I looked for the share of Se replaced by Te that brings the volume per atom of Zr2SeN2 (P6_3/mmc) to 15.6 Å³, within 0.1 Å³, using PET-OMAD-S in UPET and trying one setting after another. I should add that I can only run the calculations at 0, 25, 50, 75 and 100 % and at nothing in between.

To begin with I tried 25 %, which gave 15.3 Å³. This was below the target, but with only one run I could not tell which direction to take, so I tried 50 % next and got 15.7 Å³.

Since this lies within the tolerance, the search was complete after two runs. An interpolation between the runs puts exactly 15.6 Å³ at around 43.8 %.